## Search for a given band gap among crystals of space group Cm that contain nitrogen

The question addressed here is which of 8 crystals of space group Cm that contain nitrogen has a band gap of 5.79 eV, within 0.09 eV. The band gap is calculated for one candidate at a time with GLLB-SC in GPAW. Prior to these calculations, the structures were relaxed with r2SCAN. Each candidate's mean atomic mass has been determined previously and is shown below.

```
candidate   mean atomic mass (u)
MgGe2SnN4                  43.04
Ga5InN6                    45.62
Y2Sc3Al3N8                 31.61
Ta3NbN4O4                  62.98
MgSi2SnN4                  31.90
GaAlN2                     31.18
YScC3N6                    23.09
ScAl3N4                    22.74
```

Prior results for crystals of space group Cm that contain nitrogen suggest that the band gap is mostly smaller where the mean atomic mass is higher, and the search makes use of this relation. The first calculation concerns Ta3NbN4O4 and yields a band gap of 3.72 eV. As the result is too low, MgGe2SnN4 is chosen next, its mean atomic mass of 43.04 u being lower. It produces 2.51 eV. For MgGe2SnN4, the result moved away from the target in spite of the rule of thumb. Evidently the mean atomic mass is not all that matters, and further candidates are considered. Since the value falls short of the target, the search turns to a crystal with a lower mean atomic mass, namely ScAl3N4 (22.74 u). The result is 5.77 eV. With this value the search is complete, as this crystal meets the requirement.